### Share of Zn replaced by Hg and the density of ZnTe (zinc blende)

This search looked for the share of Zn replaced by Hg that brought the density of ZnTe (zinc blende) to 6.88 g/cm³, within 0.10 g/cm³, using PET-OMAD-S calculations in UPET. Only 0, 25, 50, 75 and 100 % were available as settings for the runs.

The first calculation was done at 75 % and gave 7.44 g/cm³.

The result lay above the target, and a second point was needed to find the direction. At 50 % the value was 6.94 g/cm³.

This met the target within the tolerance. In all, two runs were made.